**Screening crystals with the Heusler structure that contain copper by bulk modulus**

Here we search 17 crystals with the Heusler structure that contain copper for a bulk modulus of 137 GPa, to within 4 GPa. Each candidate is calculated in turn with PBEsol, using VASP. From previous calculations, the mean nearest-neighbour distance of every candidate is known. The table lists them.

| candidate | mean nearest-neighbour distance (Å) |
|---|---|
| LuInCu2 | 2.79 |
| ZrAlCu2 | 2.67 |
| LuTlCu2 | 2.81 |
| CdCu2Pb | 2.84 |
| HfInCu2 | 2.73 |
| YCu2Pb | 2.88 |
| YCu2Sn | 2.83 |
| TiAlCu2 | 2.58 |
| YScCu2 | 2.88 |
| Li2InCu | 2.68 |
| Al2CoCu | 2.50 |
| HfZnCu2 | 2.64 |
| TaGaCu2 | 2.61 |
| Al2CuRh | 2.57 |
| HfAlCu2 | 2.66 |
| TiGaCu2 | 2.57 |
| TiZnCu2 | 2.56 |

Earlier results for crystals with the Heusler structure that contain copper show that those with a larger mean nearest-neighbour distance mostly have a lower bulk modulus, which helps guide the choice.

The first candidate is TiAlCu2, with a bulk modulus of 148 GPa. The result is above the target. Moving to a larger mean nearest-neighbour distance, we try TaGaCu2 (2.61 Å), which gives 176 GPa. Against the rule of thumb, TaGaCu2 took the result further from the target. Clearly mean nearest-neighbour distance is not the whole story, and we continue. With the result above the target, HfInCu2 is calculated next, as its mean nearest-neighbour distance of 2.73 Å is larger. This yields 138 GPa. This crystal fits the target, and the search ends here.